A search among crystals that contain molybdenum for a wanted density

The question is this. Which of 9 crystals that contain molybdenum has a density of 10.830 g/cm³, within 0.200 g/cm³? The density is calculated for one candidate at a time, with r2SCAN in VASP 6.6.1. We already know the mean atomic mass of all candidates. It is listed below.

| candidate | structure | mean atomic mass (u) |
|---|---|---|
| Ti2TaRu4Mo | P4/mmm | 97.1 |
| Ti2TaMoC4 | R3m | 52.6 |
| Nb3MoO8 | Cmmm | 41.9 |
| Mo2SiC | Pmn2_1 | 58.0 |
| W2MoSi6 | I4/mmm | 70.2 |
| Al2Mo | P6/mmm | 50.0 |
| TiNi3Ru3Mo | P4mm | 77.9 |
| MoN | NiAs type | 55.0 |
| Ag2MoO4 | spinel | 53.7 |

For crystals that contain molybdenum, earlier results indicate that the mean atomic mass and the density tend to rise together. This informs which candidate to try.

We begin with Ag2MoO4. The result is 6.208 g/cm³.

Too low. We move to a higher mean atomic mass and select Ti2TaRu4Mo, with 97.1 u. There the value is 10.809 g/cm³.

This is the crystal we were looking for.